We determine, with PBEsol in VASP, the share of Al replaced by B at which AlAs (zinc blende) attains a volume per atom of 15.7 Å³ to within 0.5 Å³. The accessible settings are restricted to 0, 25, 50, 75 and 100 %.

A first calculation at 0 % yields 22.9 Å³. The first run, at an extreme setting, gave a value too high, so only settings on one side remain. 25 % is next and gives 20.4 Å³. A linear estimate from the last two runs points to about 72 %. We run the nearest setting, 75 %, and obtain 15.9 Å³. This satisfies the tolerance, and the search is complete after three runs.